The volume per atom of CuAgSn (I4/mmm) is to be brought to 19.029 Å³, within 0.010 Å³, by adjusting the strain along [110] under uniaxial stress. Each setting is calculated with PBE using the unnamed code. Calculations are available only at the following settings: -1, 0, +1 and +2 %.

The first run, at +1 %, gives 19.107 Å³.

As the result to date is too high, and because stretching a crystal usually gives it more volume, the search moves to 0 %. This gives 19.033 Å³. The result agrees with the target of 19.029 Å³ within the tolerance, so the search stops here.